**Log: in-plane stress of Al2Ga4SbAs4P (C2) as a function of biaxial strain in the (001) plane**

I am searching for the biaxial strain in the (001) plane that brings the in-plane stress of Al2Ga4SbAs4P (C2) to -1.19 GPa, within 0.20 GPa. Each run is a PBEsol calculation in VASP. My runs have to be done at one of -2, -1, +1 and +2 %.

The first run, at +2 %, gives 2.03 GPa. The current value is too high, and more stretching needs more tensile stress. That points me to -1 %, which came out at -1.13 GPa. Good enough: the result is within tolerance, and I made two runs in total.